### Adjustment of pressure to reach the required mean nearest-neighbour distance of RuO2 (rutile)

For RuO2 (rutile), the pressure was sought at which the mean nearest-neighbour distance equalled 1.8994 Å to within 0.0010 Å. All runs used LDA in Quantum ESPRESSO. No runs could be made outside the settings 0, 3, 6 and 9 GPa.

The starting point was 0 GPa. The result was 1.9201 Å. The last result was too high. The next setting, 3 GPa, was chosen on the side indicated by the fact that pressure usually brings the atoms closer together. It gave 1.9128 Å. A linear estimate from the last two results put the target at about 8.5 GPa. The run was made at 9 GPa, the closest setting, and gave 1.8995 Å. This was within the tolerance, and the search ended after three runs.

All runs from the steps above were collected in the table below, earliest first.

```
pressure (GPa)  mean nearest-neighbour distance (Å)
0                                            1.9201
3                                            1.9128
9                                            1.8995
```